A transverse speed of sound of 3.1 km/s, within 0.2 km/s, is wanted from one of 12 crystals of three elements. Calculations with SevenNet-l3i5+D3(BJ) in SevenNet 0.13.0 test the candidates one after another. Earlier calculations give the mean nearest-neighbour distance of each candidate:

```
candidate              mean nearest-neighbour distance (Å)
Li2BiCl5 (I4/m)                                      2.433
AlInO3 (R32)                                         1.979
SrMgO2 (P4/mmm)                                      2.392
ZrHf3O8 (P1)                                         2.082
Si11GeN16 (P1)                                       1.734
Al4GeO8 (C2/m)                                       1.804
Si4GeC5 (R3m)                                        1.891
Mg3ZnF8 (Immm)                                       2.000
MgZn3Se4 (Cm)                                        2.467
GaInP2 (P3m1)                                        2.412
HgCdSe2 (P6_3mc)                                     2.663
NbRhSi (half-Heusler)                                2.529
```

Earlier results on crystals of three elements show mean nearest-neighbour distance and transverse speed of sound moving in opposite directions in most cases. So a larger mean nearest-neighbour distance points to a lower transverse speed of sound.

The first candidate is MgZn3Se4. Its transverse speed of sound comes out as 1.9 km/s.

That is too low. So we take a crystal with a smaller mean nearest-neighbour distance: ZrHf3O8, at 2.082 Å. It gives 3.2 km/s.

This crystal fits. No further candidate is needed.